Biaxial strain in the (001) plane as a handle on the band gap of LaYTa2O8 (C2)

What we want is the biaxial strain in the (001) plane at which LaYTa2O8 (C2) has a band gap of 4.085 eV, give or take 0.006 eV. To find it, we run PBEsol calculations in VASP 6.6.1. Just so it's clear where the structures come from, they had been relaxed with PBE beforehand, not with the method used for these values. The runs available to us cover -0.75, 0, +0.75 and +1.5 %, and nothing in between.

Starting with 0 %, the result is 3.998 eV.

The result is too low. To find out which way to go, we need a second point, taken at +1.5 %, and it comes out at 4.085 eV. Here the result is inside the tolerance, and the search is done after two runs.